The task is to find, among 10 crystals of space group Pm that contain nitrogen, a crystal whose shear modulus lies within 4.0 GPa of 16.9 GPa. Candidates are calculated one after the other with PET-MAD-S 1.6 in UPET 0.3.1. Values of the formation energy for all candidates come from earlier calculations and are shown here.

| candidate | formation energy (eV/atom) |
|---|---|
| ZrHf3SiCN2 | -1.199 |
| GaIn3N4 | -0.228 |
| Al2Ga4In2As5N3 | -0.309 |
| AlGa3In4AsN7 | -0.383 |
| Al2Ga4SbP2N3 | -0.387 |
| GaAl3N4 | -1.405 |
| Ti4Ru2C3N3 | -0.807 |
| In8Sb3N5 | 0.136 |
| Ga2In2As3N | -0.261 |
| AlGa5As3PN2 | -0.293 |

Since earlier results for crystals of space group Pm that contain nitrogen show that those with a higher formation energy mostly have a lower shear modulus, the formation energy of each candidate offered a guide to where its shear modulus would lie.

The first result is that of GaAl3N4: 122.4 GPa. The result lies above the target. The next candidate therefore has a higher formation energy: GaIn3N4, at -0.228 eV/atom, which gives 64.3 GPa. The result is too high. Turning to a higher formation energy, the next candidate is In8Sb3N5 (0.136 eV/atom), which gives 17.3 GPa. The search ends here, as this crystal is the one that was looked for.